# Dependence of the volume per atom of B13C2 (R-3m) on biaxial strain in the (10-10) plane

The task is to locate the biaxial strain in the (10-10) plane for which the volume per atom of B13C2 (R-3m) equals 7.33 Å³, with a tolerance of 0.02 Å³. All runs use MACE-MPA-0 in MACE 0.3.16. Calculations are available only at -1.5, -0.75, 0, +0.75 and +1.5 %, so the question can be answered only for these settings.

A first calculation is made at 0 % and gives 7.42 Å³. Given that stretching a crystal usually gives it more volume, and that the present value is too high, the setting -1.5 % follows. Its result is 7.25 Å³. A linear estimate based on the last two results gives about -0.79 %. At -0.75 %, the nearest available setting, the value is 7.34 Å³. This meets the target: at -0.75 % the value is 7.34 Å³, close enough to 7.33 Å³, after three runs in total.